The task is to find a crystal with a maximum zone-centre phonon frequency without LO shift of 742 cm⁻¹ among 17 crystals of space group P3m1. A result within 30 cm⁻¹ counts. We run PET-OMAD-S in UPET, one candidate at a time.

The table below lists the mean nearest-neighbour distance for each candidate. These values come from earlier calculations.

| candidate | mean nearest-neighbour distance (Å) |
|---|---|
| VWSi2C4 | 1.909 |
| Ag2ICl | 2.619 |
| MgPbAs2 | 2.626 |
| Si7Ge5 | 2.383 |
| Cd2HgTe2Se | 2.731 |
| ZnPb3Se4 | 2.702 |
| NbSi7C8 | 1.902 |
| AgHgI2 | 2.856 |
| ScAl2In3N6 | 2.008 |
| Si7Sn5 | 2.482 |
| HfWC | 2.174 |
| Ta2WMo2C5 | 2.191 |
| HfW5CN5 | 2.132 |
| Cu2AuBr3 | 2.407 |
| Cd2Hg2SeS3 | 2.547 |
| ScCuS2 | 2.320 |
| CaMg2BiP | 2.753 |

Among crystals of space group P3m1, a larger mean nearest-neighbour distance mostly goes with a lower maximum zone-centre phonon frequency without LO shift. This guides our choice.

Our first calculation is for NbSi7C8. It gives 888 cm⁻¹. Above the target, so the next candidate should have a larger mean nearest-neighbour distance. ScAl2In3N6, at 2.008 Å, gives 755 cm⁻¹. This crystal is the one we were looking for.